At which biaxial strain in the (001) plane does the maximum zone-centre phonon frequency without LO shift of Ga5InP6 (Cm) come to 347.58 cm⁻¹, within 1.00 cm⁻¹? We find out with PBE in the unnamed plane-wave code. We can run the calculation only at -1.5, 0, +1.5 and +3 %.

We start at −1.5 %. The result is 375.06 cm⁻¹.

The first run used a setting at one end of the range and gave a value that is too high. Only settings on one side remain. The next run therefore uses 0 %, which gives 365.75 cm⁻¹.

The linear estimate from the last two runs is about +2.9 %. The nearest setting we can use is +3 %. The result is 347.10 cm⁻¹.

The result is within the tolerance, so no further run is needed.